# Finding the biaxial strain in the (010) plane that gives Ni3Cu3Sn2 (Pm) its wanted density

The aim is to find the biaxial strain in the (010) plane at which Ni3Cu3Sn2 (Pm) attains a density of 9.680 g/cm³, to within 0.030 g/cm³. Calculations with PET-MAD-S 1.6 in UPET 0.3.1 provide the answer. We restrict the runs to -2.4, -1.2, 0, +1.2 and +2.4 %, and no intermediate settings are computed.

The first run, at +1.2 %, gives 9.405 g/cm³.
The search now has a value that is too low. Because stretching a crystal usually lowers its density, it turns to -1.2 %, and this run produces 9.662 g/cm³.
This meets the target of 9.680 g/cm³ within the tolerance, so no further runs are needed.